### Tuning the volume per atom of ZrSO (P4/nmm) through the strain along [110] under uniaxial stress

The question is at which strain along [110] under uniaxial stress the volume per atom of ZrSO (P4/nmm) reaches 13.650 Å³, to within 0.010 Å³. Calculations with SIESTA at the PBEsol level are used to answer it. Calculations are, however, available only at 0, +1, +2 and +3 %, so the answer must be drawn from these settings alone.

The calculation at 0 % returns 13.513 Å³. It is known that stretching a crystal usually gives it more volume. As the result obtained so far is too low, the search moves accordingly to +2 %, where the value is 13.645 Å³. This agrees with the target of 13.650 Å³ to within the tolerance, and the search ends after two runs.